# Search among crystals that contain antimony for a given Debye temperature

With MACE-MPA-0 in MACE 0.3.16, 10 crystals that contain antimony are calculated one at a time until a Debye temperature within 6.00 K of 254.90 K is found.

Known mean atomic mass of the candidates:

\begin{tabular}{lrr}
\hline
candidate & structure & mean atomic mass (u) \\
\hline
Al7BSb4As4 & Pm & 62 \\
Al4GaSb2As3 & I-4m2 & 65 \\
Sc5NiSb3 & P6\_3/mcm & 72 \\
In3Pd8Sb & P-6m2 & 110 \\
Al3SbAs2 & I-4m2 & 59 \\
La2AgIrSb2 & R3m & 137 \\
GaIn3SbAs2P & Pm & 90 \\
Al2Ga2SbN3 & Pm & 45 \\
CoCu3Sb2 & P4mm & 82 \\
MnCo2Sb & Heusler & 74 \\
\hline
\end{tabular}

Within crystals that contain antimony, the mean atomic mass and the Debye temperature have so far tended to move in opposite directions, those with a higher mean atomic mass mostly having a lower Debye temperature. This informs the selection. The search starts with Sc5NiSb3, which gives 309.46 K. This is too high, so a crystal with a higher mean atomic mass is taken next: GaIn3SbAs2P, with 90 u. It gives 227.65 K. On a linear estimate the target corresponds to a mean atomic mass of about 84 u. Among those left, CoCu3Sb2 lies closest with 82 u. Its result is 262.19 K. No crystal was found to meet the target of 254.90 K. According to the rule governing the search and the values obtained so far, the required mean atomic mass lies between 82 u and 90 u, and none of the untried candidates lies within that span. Closest recorded value: 262.19 K, for CoCu3Sb2.